The aim was to find the biaxial strain in the (100) plane at which the minimum direct gap of MgSiAs2 (I-42d) reached 1.15 eV, within 0.02 eV. This was determined by calculations with LDA in SIESTA 5.4.2. The calculations were restricted to -4.5, -3, -1.5 and 0 %, and no other settings were available.

At 0 %, the initial calculation yielded 1.24 eV. Because the opening run sat at an extreme of the range and its result exceeded the target, the search continued from the one side left open. Setting -1.5 % was tried next and yielded 1.15 eV. As this was within the tolerance, the search stopped at that point.